Searching films with (001) faces that contain selenium for a target electron affinity

Using PBE in GPAW, the electron affinity was computed candidate by candidate to find, among 12 films with (001) faces that contain selenium, one at 3.643 eV within 0.100 eV. The following table lists the candidates together with their mean nearest-neighbour distance, taken from earlier calculations.

```
candidate      crystal structure                     film  mean nearest-neighbour distance (Å)
ZrGeSeO3(001)                  –  11 Å, Se at the surface                                1.960
CaSe(001)              rock salt                    8.9 Å                                2.940
PbSe(001)              rock salt                   18.6 Å                                2.927
Na3PSe4(001)             P-42_1c                   11.2 Å                                2.521
BaSe(001)              rock salt                   16.7 Å                                3.289
Si5Se2O8(001)                  –   9 Å, Se at the surface                                1.697
CsBSe3(001)               P2_1/c                   12.2 Å                                2.370
Bi2Se3(001)                 Pnma                   17.1 Å                                2.779
PtSnSe(001)                P2_13                    6.4 Å                                2.540
Ti3Se2O4(001)                  –   7 Å, Se at the surface                                2.047
KNaSe(001)                  Pnma                    8.8 Å                                2.966
Ge5Se2O8(001)                  –   9 Å, Se at the surface                                1.835
```

The selection relied on a trend observed earlier for films with (001) faces that contain selenium: where the mean nearest-neighbour distance was larger, the electron affinity was mostly smaller.

The search started with Si5Se2O8(001) and obtained 4.053 eV. To lower the result, we selected Ge5Se2O8(001), whose mean nearest-neighbour distance of 1.835 Å was larger, and obtained 5.118 eV. The value for Ge5Se2O8(001) did not follow the rule of thumb and lay further from the target. The mean nearest-neighbour distance alone thus did not decide the outcome, and the search proceeded. Since the value exceeded the target, the next candidate was chosen with a larger mean nearest-neighbour distance. The calculation for Na3PSe4(001) (2.521 Å) yielded 3.937 eV. A linear estimate from the last two results indicated a mean nearest-neighbour distance of about 2.692 Å. The nearest remaining candidate, Bi2Se3(001) (2.779 Å), yielded 4.298 eV. Against the expected tendency, Bi2Se3(001) gave a value further from the target. The mean nearest-neighbour distance was therefore not the only factor, and the search went on. As the result was too high, KNaSe(001) followed, with a larger mean nearest-neighbour distance of 2.966 Å. It gave 1.558 eV. A straight line through the last two results placed the target at a mean nearest-neighbour distance of about 2.824 Å. Of the remaining candidates, PbSe(001) came closest, with 2.927 Å, and gave 3.686 eV. This value fell within the tolerance, so the crystal was accepted and the search was concluded.